## Candidates for a target effective electron mass among crystals that contain zinc

Among 15 crystals that contain zinc, a crystal with an effective electron mass of 0.11 mₑ ± 0.01 mₑ is sought. Candidates are calculated one by one with HSE06 in VASP. The calculations used structures previously relaxed with PBEsol. The minimum direct gap of each candidate, known from earlier calculations, is listed below.

```
candidate,structure,minimum direct gap (eV)
Mg2ZnHgTe4,Cm,1.8
Zn4Te2SeS,Cm,1.9
ZnCd3S4,P-43m,2.4
ZnCd3Te4,P-43m,1.7
Zn3PbSe2S2,Cmm2,2.5
Zn3CdSe2S2,Cmm2,2.4
TiZnN2,I-42d,3.7
ZnCd3Se4,P-43m,1.7
Zn6TeS5,P31m,3.0
Mg2ZnPbTe4,Cm,2.2
Mg2ZnCdTe4,Cm,2.4
MgZn3Se2S2,Cmm2,3.0
Mg3ZnGe2O8,R-3m,4.2
MgZnO2,I-42d,3.7
Zn3SnSe2S2,Cmm2,2.3
```

In earlier results for crystals that contain zinc, minimum direct gap and effective electron mass mostly rise together, with a larger minimum direct gap corresponding to a larger effective electron mass. Candidates are chosen accordingly.

Starting with Mg2ZnPbTe4 gives 0.34 mₑ.

Since the result exceeds the target, the search turns to ZnCd3Te4, whose minimum direct gap is smaller, at 1.7 eV. Its result is 0.11 mₑ.

With a deviation from 0.11 mₑ inside the tolerance, this crystal is the one sought.